My goal was to find, among 14 films with (110) faces, one whose ionisation energy comes to 5.733 eV within 0.090 eV. I ran PBE calculations in GPAW 26.7.0 for one candidate at a time. Earlier calculations give the band gap for each candidate, as follows:

```
candidate       crystal structure                    film  band gap (eV)
NbNO(110)                  I4_1md                   5.6 Å            1.9
In2Se3(110)                  Imm2                   3.9 Å            1.7
SiS2(110)                   I-42d                   6.0 Å            2.3
AlP(110)              zinc blende                   3.9 Å            2.3
CsI(110)                CsCl type                   6.6 Å            3.4
SnSiO4(110)                C222_1                   5.3 Å            2.6
GaSb(110)             zinc blende                  11.0 Å            0.5
NaAgO(110)           half-Heusler                   4.0 Å            0.7
PbS(110)                rock salt                   8.5 Å            1.4
ReMoTe2S2(110)               Imm2                  10.2 Å            0.2
HfO2(110)                I4_1/amd                   4.2 Å            2.8
AgGaS2(110)                 I-42d                   6.1 Å            1.9
NaCl(110)                       –  8 Å, Na at the surface            4.3
Li2BrCl(110)               P4/mmm                  16.0 Å            5.4
```

From what we already know about films with (110) faces, a higher ionisation energy usually comes with a larger band gap. That guided the next pick. I started with SnSiO4(110), whose ionisation energy came out at 8.224 eV. That was too high. I tried ReMoTe2S2(110) next, with a band gap of 0.2 eV, which is smaller, and found 4.628 eV. From a linear estimate based on the last two results, the target should be near a band gap of 0.9 eV. The closest remaining candidate is NaAgO(110), at 0.7 eV, which gave 4.799 eV. That was too low. I tried NbNO(110) next, with a band gap of 1.9 eV, which is larger, and found 6.381 eV. A straight line through the last two results puts the target at a band gap of about 1.4 eV. Of the crystals left, PbS(110) comes nearest (1.4 eV), and it gave 4.658 eV. Joining the last two results with a straight line, I expected the target at a band gap of roughly 1.7 eV. So I took In2Se3(110) (1.7 eV) and got 5.736 eV. In2Se3(110) comes out at 5.736 eV, so the search ended there, after six runs in all.